Finding the biaxial strain in the (0001) plane at which In3AsP2 (P3m1) has the band gap we want

Take In3AsP2 (P3m1). We change its biaxial strain in the (0001) plane until the band gap is 0.838 eV, within 0.006 eV. The calculations are G0W0@PBE, done in ABINIT. The structures were relaxed beforehand. That was done with LDA. Nothing between the listed points is computed. The available settings are -1.5, -0.75, 0, +0.75 and +1.5 %.

First try: -1.5 %. That gives 0.857 eV. With the extreme setting yielding an excessive value in the first run, the remaining candidates all lie on a single side. The subsequent calculation at -0.75 % returns 0.856 eV. Right direction, too small a step. We push on to +0.75 %. The result is 0.812 eV. The last two runs define a straight line. That line reaches the target around -0.14 %. So we go to 0 %, which gives 0.840 eV. This is close enough to 0.838 eV. We are done, after four runs.

Below is the full list of runs. Each row is one run, in the order it was made.

| strain (%) | band gap (eV) |
|---|---|
| -1.5 | 0.857 |
| -0.75 | 0.856 |
| 0.75 | 0.812 |
| 0 | 0.840 |